Sought is the pressure that brings the mean nearest-neighbour distance of MgS (P6_3mc) to 2.422 Å, to within 0.004 Å, as calculated with CHGNet 0.3.0 in the chgnet package. At settings other than 0, 1.5, 3, 4.5 and 6 GPa, no runs are possible.

To begin, 0 GPa is tried, giving 2.464 Å. Known from physics: pressure usually brings the atoms closer together. With the current value too high, the search moves to 3 GPa and obtains 2.420 Å. That result is close enough to the target of 2.422 Å, and the search stops after two runs.